**A crystal with a chosen volume per atom among crystals of four elements**

We search 14 crystals of four elements for a volume per atom of 17.94 Å³, within 0.30 Å³, calculating one candidate at a time with LDA in Quantum ESPRESSO.

Below, the mean atomic mass is listed for each candidate. These values are already known.

| candidate | structure | mean atomic mass (u) |
|---|---|---|
| La2Ag2Ge3O10 | I4/mmm | 51.26 |
| Nb2FeRuSb2 | P-4m2 | 97.71 |
| Ti2Pt2SiGe | P-4m2 | 97.77 |
| Al2GaInO6 | R3 | 33.45 |
| TaCrWC | P3m1 | 107.20 |
| Zr4HfCN4 | R-3m | 61.14 |
| ZrHfTa2Si4 | Pm | 92.99 |
| Mg4AsBr4Cl | P-6 | 52.72 |
| MgTiSnO5 | Cmc2_1 | 33.86 |
| ScGa2InO6 | P-3m1 | 39.52 |
| InBSbN | P3m1 | 65.35 |
| YSc2InO6 | R3 | 38.96 |
| La2GaInO6 | R-3 | 55.84 |
| ZrHfSiB | P4/mmm | 77.15 |

The choice of candidate follows a pattern seen earlier for crystals of four elements. Where the mean atomic mass is higher, the volume per atom is mostly larger as well.

First comes MgTiSnO5, whose volume per atom is 11.91 Å³. Since the value falls short of the target, ZrHfSiB follows, with a higher mean atomic mass of 77.15 u. It yields 16.12 Å³. A straight line through the last two results puts the target at a mean atomic mass of about 95.86 u. Of the remaining candidates, Nb2FeRuSb2 comes nearest, with 97.71 u, and it gives 17.76 Å³. This crystal is therefore the one sought, and the search ends after three runs.